I look for the strain along [010] under uniaxial stress at which the volume per atom of Li2ScTaS4 (P2/m) comes to 16.88 Å³, within 0.03 Å³, using PBE in VASP 6.6.1. I can give results for -3, -1.5, 0, +1.5 and +3 % only, since these are the settings at which runs are possible.

At +3 %, the first result is 17.20 Å³.

Because stretching a crystal usually gives it more volume and the current value is too high, the next setting to try is 0 %. It gives 16.90 Å³. This result is within the tolerance, which ends the search after two runs.